## Thickness of a film with (010) faces and the band gap of NaCdSb (Pnma)

This section asks one question. What thickness of a film with (010) faces gives NaCdSb (Pnma) a band gap of 0.74 eV, within 0.01 eV? Runs with r2SCAN in the unnamed code settle it. The available settings are 4.7, 7.1, 9.4 and 11.8 Å. No others can be used.

At 11.8 Å, the first run yields 0.60 eV. The search started from an extreme setting. That run gave a value that was too low. All remaining settings therefore lie on one side. The next choice was 7.1 Å, which gave 0.74 eV. This matches the target within the tolerance, so the search ends after two runs.